Calculations with PET-OMAD-S in UPET 0.3.1 are used to find a suitable share of Ge replaced by C for SiGe2Sn (R3m). The target is a mean nearest-neighbour distance of 1.9470 Å. The tolerance is 0.0300 Å. Only the settings 0, 25, 50, 75 and 100 % are available for runs.

Run one uses 25 %. It yields 2.2745 Å.

The result lies above the target. The direction of change is not yet known. The next run, at 0 %, gives 2.4587 Å.

The last two results define a straight line. This line meets the target at about 69 %. The next run uses the nearest setting, 75 %, and gives 2.0513 Å.

Fitting a straight line to the last two runs gives an estimate of 94 %. The run is made at 100 %, the nearest available setting. The result is 1.9518 Å.

The result is close enough to the target. The search finishes after four runs.

The table below lists all runs described above, in the order in which they were made.

```
share replaced (%),mean nearest-neighbour distance (Å)
25,2.2745
0,2.4587
75,2.0513
100,1.9518
```